Searching crystals of the Cu3Au type for a wanted Young's modulus

In this exercise, the Young's modulus of 11 crystals of the Cu3Au type is calculated one at a time with SevenNet-l3i5 in SevenNet 0.13.0 until one comes within 4.0 GPa of 138.0 GPa. Before starting, look at the mean nearest-neighbour distance of the candidates, which earlier calculations provide:

```
candidate,mean nearest-neighbour distance (Å)
Cu3Pt,2.633
Ni3Pt,2.581
TiZn3,2.776
TiPd3,2.778
ZrCo3,2.654
TiNi3,2.550
AgPt3,2.834
CaSn3,3.379
TiPt3,2.794
Ir3Si,2.706
GaNi3,2.529
```

For crystals of the Cu3Au type, the mean nearest-neighbour distance and the Young's modulus mostly move in opposite directions in earlier results, with a larger mean nearest-neighbour distance going with a lower Young's modulus. The choice below follows this.

The first candidate is CaSn3, with a Young's modulus of 22.2 GPa. The result is too low, so the search moves to a smaller mean nearest-neighbour distance. For AgPt3, with 2.834 Å, the value is 138.5 GPa. Since the result lies within the tolerance, the search is over and this crystal is the one sought.